Target: band gap of ZrPtS4 (P2/m) at 0.386 eV ± 0.007 eV. Variable: strain along [010] under uniaxial stress. Method vdW-DF-C09, program SIESTA. Geometry from a prior relaxation with PBE+D3(BJ). Runs are available only at -1.5, 0, +1.5 and +3 %.

Initial setting 0 %, result 0.491 eV. Too high. One run does not show the direction, so a second run at -1.5 %: 0.530 eV.

A line through the last two results gives about +4.0 %. Nearest setting is +3 %, result 0.382 eV. That meets the tolerance. No further runs needed.